**Adjustment of biaxial strain in the (001) plane toward a set mean nearest-neighbour distance for GaAlSb2 (Cm)**

This search sought the biaxial strain in the (001) plane giving GaAlSb2 (Cm) a mean nearest-neighbour distance of 2.646 Å, within 0.001 Å. All runs used LDA with VASP. Runs were possible only at 0, +0.8, +1.6 and +2.4 %.

Run 1 was made at 0 % and gave 2.630 Å.
It is known that stretching a crystal usually moves its atoms apart. Because the current value was too low, +0.8 % was chosen next. It gave 2.636 Å.
A straight line through the last two runs reached the target at about +2.13 %. The nearest available setting, +2.4 %, gave 2.646 Å.
This met the target: at +2.4 % the result was 2.646 Å, after three runs.

For reference, each run is listed below in order of execution.

```
strain (%)	mean nearest-neighbour distance (Å)
0	2.630
0.8	2.636
2.4	2.646
```